At which number of layers does the band gap of MoSeS (P6_3mc) reach 0.136 eV, within 0.060 eV? Calculations with LDA in CP2K 2026.2 answer this. Before these calculations, all crystal structures had been relaxed with PBE+D3(BJ). Results can be obtained at 1, 2, 3 and 4 layers only.

At 4 layers, the first calculation gives 0.000 eV. At the extreme setting of the first run, the value is too low. This leaves settings on one side only. The search moves to 2 layers. It gives 0.804 eV. The target lies somewhere between the runs at 2 layers and 4 layers. Next comes a run at 3 layers, which gives 0.147 eV. This lies within the tolerance. The search ends after three runs.